At what strain along [0001] under uniaxial stress does In2SeS (R3m) have a transverse strain of 0.117 %, within 0.020 %? LDA runs in CP2K are used to find out. At -1.5, -0.75, +0.75 and +1.5 % a run is possible, and at no other setting.

Starting at −1.5 % yields 0.268 %.

The value so far is too high. Since a crystal that is stretched in one direction usually shrinks across it, the next setting is +0.75 %. It gives −0.113 %.

The last two results, joined by a straight line, point to about −0.61 %. At −0.75 %, the closest setting, the value is 0.127 %.

That is within the tolerance of the target, so the search ends.

For reference, the runs in the order they were carried out:

```
strain (%)  transverse strain (%)
−1.5                        0.268
0.75                       −0.113
−0.75                       0.127
```